# A crystal with a target bulk modulus among crystals of two elements

I wanted to find, among 12 crystals of two elements, one with a bulk modulus of 53.17 GPa give or take 3.00 GPa. Each candidate was calculated in turn with PBE+D4 in VASP 6.6.1. For each candidate, the mean nearest-neighbour distance is known from earlier calculations and is shown below.

| candidate | mean nearest-neighbour distance (Å) |
|---|---|
| InSb (zinc blende) | 2.83 |
| GaAs (zinc blende) | 2.45 |
| GaP (zinc blende) | 2.35 |
| InSb (wurtzite) | 2.83 |
| AlP (zinc blende) | 2.36 |
| CdO (zinc blende) | 2.21 |
| GaAs (wurtzite) | 2.45 |
| ZnO (wurtzite) | 1.99 |
| MgBr2 (CdI2 type) | 2.67 |
| CsI (rock salt) | 3.86 |
| HgTe (zinc blende) | 2.83 |
| InAs (wurtzite) | 2.64 |

Earlier results for crystals of two elements suggest that the bulk modulus is mostly lower when the mean nearest-neighbour distance is larger. That guided my choice. First I calculated CdO and got 97.97 GPa. With the value too high, the next candidate is InSb (zinc blende), with a larger mean nearest-neighbour distance (2.83 Å). It yields 41.86 GPa. A linear estimate from the last two results gives a mean nearest-neighbour distance of roughly 2.71 Å, so I went with MgBr2 (2.67 Å), the closest left, and got 19.36 GPa. That result for MgBr2 goes against the trend, so the mean nearest-neighbour distance alone doesn't decide it. I continued from this point. To bring the value up, GaP is chosen for its smaller mean nearest-neighbour distance (2.35 Å). Result: 85.94 GPa. Since the value is too high, the next choice is InAs, whose mean nearest-neighbour distance is larger at 2.64 Å. The result is 54.10 GPa. So this is the crystal I was looking for.